This section searches 9 crystals of two elements for one with a maximum zone-centre phonon frequency without LO shift of 247.6 cm⁻¹. A deviation of 3.0 cm⁻¹ is allowed. Each candidate is calculated separately with EAM in LAMMPS 22 Jul 2025.

Earlier calculations give the volume per atom for every candidate. We collect them in the following table.

```
candidate   structure  volume per atom (Å³)
Ag2W3            Fmmm                16.768
TaW3             P2/m                16.293
NiPd             P3m1                13.176
CoCu             Pmmn                11.466
TiMo7            P2/m                15.825
AgMo7            C2/m                15.968
Ta2Mo5         I4/mmm                16.188
TaW5             Cmmm                16.135
NiPd3      Cu3Au type                14.003
```

The choice of candidate follows earlier results. For crystals of two elements, the maximum zone-centre phonon frequency without LO shift mostly falls as the volume per atom rises. The first candidate is TaW3. Its maximum zone-centre phonon frequency without LO shift comes out as 219.4 cm⁻¹. Since the value is too low, the search moves to a smaller volume per atom. The next candidate is NiPd3, with 14.003 Å³. It gives 227.6 cm⁻¹. The result falls short of the target. The next crystal needs a smaller volume per atom. NiPd fits this with 13.176 Å³. Its result is 271.4 cm⁻¹. After three runs, no matching crystal was found. The search rule and the earlier results set the expected volume per atom between 13.176 Å³ and 14.003 Å³. However, no untried candidate has a volume per atom in this interval. The nearest result belongs to NiPd3, with a value of 227.6 cm⁻¹.